**Reaching a target band gap in MoSe2 (P6_3/mmc) by adjusting the number of layers**

We seek the number of layers at which MoSe2 (P6_3/mmc) has a band gap of 1.6 eV, to within 0.1 eV. The answer comes from HSE06@PBE calculations run in GPAW 26.7.0. The atomic positions and cell shapes had been optimised with PBE+D3(BJ) in advance. Calculations are available only at 1, 2, 3 and 5 layers.

At 1 layer, the first calculation gives 2.1 eV. The first run used an extreme setting, and its value was too high. Only settings on one side therefore remain. The next run uses 2 layers. It gives 1.6 eV. This lies within the tolerance of the target, and the search ends.